The question is at which biaxial strain in the (0001) plane the volume per atom of NaS (P6_3/mmc) reaches 21.47 Å³, within 0.05 Å³. I answered it with LDA calculations in SIESTA. For reference, the setup only allows runs at 0, +1, +2 and +3 %.

Starting at 0 %, the result is 20.51 Å³. As the value is too low and stretching a crystal usually gives it more volume, the search shifts to +1 %. That run gave 20.82 Å³.

A straight line through the last two runs hits the target at about +3.1 %. The nearest setting available is +3 %, which gives 21.46 Å³. This one is inside the tolerance, which ends the search.